Tuning the density of TiMoTe3S (P3m1) by strain along [0001] under uniaxial stress

The question considered here is the strain along [0001] under uniaxial stress at which TiMoTe3S (P3m1) attains a density of 6.45 g/cm³, with a tolerance of 0.01 g/cm³. Calculations with rev-vdW-DF2, carried out in VASP, are used to answer it. Calculations are available only at -2.25, -1.5, -0.75 and 0 %.

Starting at 0 %, the calculation gives 6.37 g/cm³. So far the result is too low. It is known that stretching a crystal usually lowers its density. The search therefore moves to -0.75 %, and the result there is 6.40 g/cm³. The last two results, joined by a straight line, point to about -2.00 %. The nearest available setting is used, at -2.25 %, and gives 6.48 g/cm³. A straight line through the last two runs reaches the target at about -1.69 %. The nearest available setting lies at -1.5 %, where the result is 6.44 g/cm³. This is within the tolerance of the target, and the search ends here.

The following table gives all runs in the order in which they were made.

| strain (%) | density (g/cm³) |
|---|---|
| 0 | 6.37 |
| -0.75 | 6.40 |
| -2.25 | 6.48 |
| -1.5 | 6.44 |